## The volume per atom of Ga2O3 (C2/m) as a function of biaxial strain in the (010) plane

To determine the biaxial strain in the (010) plane that gives Ga2O3 (C2/m) a volume per atom of 10.854 Å³ (within 0.010 Å³), I performed calculations with MACE-MPA-0 in MACE. The available data are limited to the settings -0.5, 0, +0.5 and +1 %.

A first calculation at 0 % yields 10.930 Å³. It is known that stretching a crystal usually gives it more volume. With the current value too high, this points me towards -0.5 %, where the result is 10.853 Å³. The result falls within the tolerance, and two runs were enough to reach it.